The pressure is sought at which the band gap of ZnH6C2 (P2_1/c) comes to 7.06 eV, within 0.02 eV. The band gap is calculated with DD-RSH-CAM in VASP. Before these calculations, the structures had been relaxed with r2SCAN+D3(BJ). Given: calculations can be carried out at 0, 0.5, 1 and 2 GPa and at no intermediate or further setting.

Run 1 (0 GPa): 7.13 eV. Since the first run already sat at an end of the range and came out too high, every remaining candidate lies on one side of it. Next: 0.5 GPa. Result: 7.07 eV. This is close enough to the target, and the search ends here after two runs.